## Locating the biaxial strain in the (001) plane at which TiTaRu2 (P4/mmm) reached the desired Fermi velocity

In this section, the biaxial strain in the (001) plane was sought at which the Fermi velocity of TiTaRu2 (P4/mmm) reached 3.49 ×10⁵ m/s to within 0.02 ×10⁵ m/s. The runs were made with PBE in CP2K 2026.2. Before these calculations, the structures had been relaxed with a different method, r2SCAN. Only the settings -1, -0.5, 0, +0.5 and +1 % were open to calculation.

At -0.5 %, the first calculation yielded 3.36 ×10⁵ m/s. The value was too low. Since one run alone did not indicate the direction, a second one followed at 0 %, giving 3.17 ×10⁵ m/s. The last two runs, joined by a straight line, pointed to about -0.84 %. The next run was therefore made at -1 %, the nearest setting available, and gave 3.50 ×10⁵ m/s. This lay within the tolerance of the target, and the search ended there after three runs.

The entries in the table below follow the sequence in which the calculations were performed.

```
strain (%)  mean Fermi velocity (×10⁵ m/s)
-0.5                                  3.36
0                                     3.17
-1                                    3.50
```